Target: a minimum direct gap of 1.91 eV for MgNiO3 (R-3), within 0.03 eV. To get there, the thickness of a film with (0001) faces is changed and each run is calculated in the unnamed code with r2SCAN+rVV10. The available settings are 4.5, 9, 13.5 and 18 Å, and no others can be run.

The first setting tried is 9 Å, which gives 1.81 eV. Too low so far, and one run does not show which way to go. A second run at 18 Å gives 1.20 eV. That step made things worse, so the search turns round to 4.5 Å. Result: 1.89 eV. That is within the tolerance of the target, so the search stops here.

The table gives every run from this search, in order of execution.

| thickness (Å) | minimum direct gap (eV) |
|---|---|
| 9 | 1.81 |
| 18 | 1.20 |
| 4.5 | 1.89 |